# Search over share of Co replaced by Mn for a prescribed maximum atomic spin moment in ZnCo3F8 (P2/m)

The aim is to find the share of Co replaced by Mn at which the maximum atomic spin moment of ZnCo3F8 (P2/m) equals 4.483 μB to within 0.002 μB. Calculations were performed with PBE in GPAW 26.7.0. Calculations are available only at 0, 33.3, 66.7 and 100 %.

A first run was made at 33.3 %. It gives 4.478 μB.

Too low. With only one run, the direction is unknown, so 66.7 % was tried next. The result is 4.479 μB.

The value approached the target but did not reach it. The next run, at 100 %, yields 4.491 μB.

The target of 4.483 μB lies between the results for the neighbouring settings 66.7 % and 100 %, but neither is within the tolerance. The closest is 66.7 %, with 4.479 μB. Linear interpolation between the two results reaches the target at about 78 %.